This search concerns Ta3NbO10 (Pmm2). We want the strain along [001] under uniaxial stress at which its minimum direct gap is 3.061 eV, within 0.008 eV. All runs use r2SCAN in VASP 6.6.1. The available settings are 0, +1.5, +3 and +4.5 %. No other values can be used.

We start at 0 %. The result is 2.909 eV. The result of the first run, at an end setting, is too low. This leaves settings on one side only. So +1.5 % is the next choice. It gives 2.960 eV.

We draw a straight line through the last two results. It meets the target at about +4.5 %. We run at +4.5 %, the closest setting we have, and get 3.062 eV. This is close enough to 3.061 eV. We stop after three runs.

All runs are collected in the following table, in the order in which they were made.

```
strain (%)  minimum direct gap (eV)
0                             2.909
1.5                           2.960
4.5                           3.062
```